Selecting by density among crystals of three elements

In this section I look among 14 crystals of three elements for one whose density is 9.26 g/cm³, to within 0.20 g/cm³. Each candidate was calculated in turn with PET-OMat-S, using UPET. I list here the mean atomic mass of the candidates, a quantity already available for all of them.

| candidate | mean atomic mass (u) |
|---|---|
| In2Co3Te2 (R-3m) | 94.52 |
| MgMnS2 (Cm) | 35.84 |
| WMoO5 (Pmma) | 51.40 |
| Ti2AlMo (P4/mmm) | 54.67 |
| Al2Cu5Ag (R-3m) | 59.95 |
| AlGa5As6 (Cm) | 68.76 |
| MoGeO5 (Pmn2_1) | 35.51 |
| Ni2BC (Cc) | 35.05 |
| CsCuCl2 (Cmcm) | 66.84 |
| Zr3Ge3N8 (R-3m) | 43.12 |
| TiOF2 (P4/mmm) | 25.47 |
| SmAuO3 (cubic perovskite) | 79.07 |
| Si4SnC5 (I-4) | 29.11 |
| ZrNbSi2 (Immm) | 60.08 |

To choose among the candidates, I rely on a trend seen in earlier results for crystals of three elements: where the mean atomic mass is higher, the density is mostly higher as well.

The search starts with Ti2AlMo. Its density is 5.60 g/cm³.

The result is below the target. Moving to a higher mean atomic mass, I took SmAuO3, at 79.07 u, which gives 9.33 g/cm³.

I stop here, since this crystal meets the target of 9.26 g/cm³.